Which share of In replaced by Sc gives YAl2InN4 (P3m1) a band gap of 2.04 eV, within 0.03 eV? We find out by calculation with PBE in CP2K. Only the settings 0, 33.3, 66.7 and 100 % are open to us.

The first run, at 0 %, gives 1.46 eV.

The search starts at the edge of the range of settings. That first value is already too low. So every remaining candidate lies on one side. Next comes 66.7 %. The result is 2.02 eV.

The target was 2.04 eV. This result lies within the tolerance, so we stop after two runs.